### Finding the biaxial strain in the (001) plane that gives Na2PtH6 (Fm-3m) a chosen minimum optical phonon frequency

The question here is at which biaxial strain in the (001) plane the minimum optical phonon frequency of Na2PtH6 (Fm-3m) reaches 135.5 cm⁻¹, within 0.8 cm⁻¹. I answered it with PBEsol calculations in VASP. The set of possible settings is 0, +1, +2 and +3 %, and no others can be run.

The first calculation is at 0 %. The result is 139.7 cm⁻¹. A value above the target at the end of the range leaves only one direction open. The run with +1 % comes next and gives 135.9 cm⁻¹. This is within the tolerance. The search is complete.